We look for an elastic constant C33 of 141.2 GPa, within 3.0 GPa, among 11 crystals of space group P3m1 that contain sulfur. Each candidate is calculated in turn with PET-OMAD-S in UPET. The mean nearest-neighbour distance of each candidate is known from earlier calculations:

| candidate | mean nearest-neighbour distance (Å) |
|---|---|
| InBiS2 | 2.66 |
| Mg2ZnCd3Se5S | 2.54 |
| Zn5CdS6 | 2.33 |
| ZnCd3Hg2Se5S | 2.57 |
| Zn3Be3Se5S | 2.28 |
| Zn3BeS4 | 2.23 |
| Zn3Be2Hg3S8 | 2.28 |
| ZnBe2Cd3Se5S | 2.39 |
| Zn2CdHgS4 | 2.39 |
| BeCd3Se2S2 | 2.40 |
| Hg8SeS7 | 2.55 |

Earlier results for crystals of space group P3m1 that contain sulfur show that those with a larger mean nearest-neighbour distance mostly have a lower elastic constant C33. This guides the choice of the next candidate.

Candidate 1 is Hg8SeS7. The calculation gives 88.0 GPa. Below the target. Next is ZnBe2Cd3Se5S, with a mean nearest-neighbour distance of 2.39 Å, which is smaller. The calculation gives 135.2 GPa. The value falls short, so the next choice is Zn5CdS6, with a smaller mean nearest-neighbour distance of 2.33 Å. It comes out at 141.0 GPa. That matches the target 141.2 GPa within the tolerance, and the search ends after three runs.